Using PBEsol in the unnamed plane-wave code, runs at several settings of biaxial strain in the (001) plane are made until the product of resistivity and mean free path of MoSi2 (I4/mmm) lies within 0.9 ×10⁻¹⁶ Ω m² of 46.6 ×10⁻¹⁶ Ω m². At settings other than -2.4, -1.2, 0, +1.2 and +2.4 %, no runs are possible.

At +2.4 %, the first run gives 60.3 ×10⁻¹⁶ Ω m². At the outermost setting the value was already too high. The remaining settings therefore all lie on one side, and +1.2 % comes next, giving 56.6 ×10⁻¹⁶ Ω m². Drawing a straight line through the last two results puts the target at about -2.0 %, so -2.4 % is run next and gives 41.9 ×10⁻¹⁶ Ω m². A straight line through the last two runs reaches the target at about -1.2 %. The nearest available setting is -1.2 %, which gives 46.7 ×10⁻¹⁶ Ω m². Since this lies within the tolerance of the target value, no further runs are needed.

Each run mentioned above appears in the following table, in the order it was made.

```
strain (%)	resistivity × mean free path (×10⁻¹⁶ Ω m²)
2.4	60.3
1.2	56.6
-2.4	41.9
-1.2	46.7
```